**Searching over the biaxial strain in the (0001) plane for a wanted minimum direct gap of Na2Be3S4 (P-6m2)**

The minimum direct gap of Na2Be3S4 (P-6m2) depends on the biaxial strain in the (0001) plane. We look for the biaxial strain in the (0001) plane that gives 2.501 eV, within 0.005 eV. For this we run PBE calculations in SIESTA. Settings in between cannot be run. The allowed settings are -1.2, 0, +1.2 and +2.4 %.

The first setting tried is 0 %. It yields 2.400 eV.

Too low so far. A single run cannot show the direction. We therefore try −1.2 %, which gives 2.395 eV.

The last step went the wrong way. So the next run is at +2.4 %, on the other side. It gives 2.498 eV.

This result matches 2.501 eV within the tolerance. So the search is complete.